This search finds the volume per atom that brings the pressure of BiTe (rock salt) to -1.2 GPa, with a tolerance of 0.4 GPa. All runs were done with PBE+D3(BJ) in VASP 6.6.1. For this question, the choice is limited to 31.673, 32.332, 32.839, 32.992 and 34.312 Å³, since those are the only settings at which runs are possible.

We start at 32.992 Å³. This gives -0.1 GPa.

The current value is too high, and a smaller volume means a higher pressure. This points to 34.312 Å³ as the next setting. The run gives -1.9 GPa.

The target of -1.2 GPa is bracketed by 32.992 Å³ and 34.312 Å³, two neighbouring settings, and no available setting hits it within the tolerance. We report 34.312 Å³ as the closest, at -1.9 GPa. Drawing a straight line between the two results gives a crossing at about 33.80 Å³.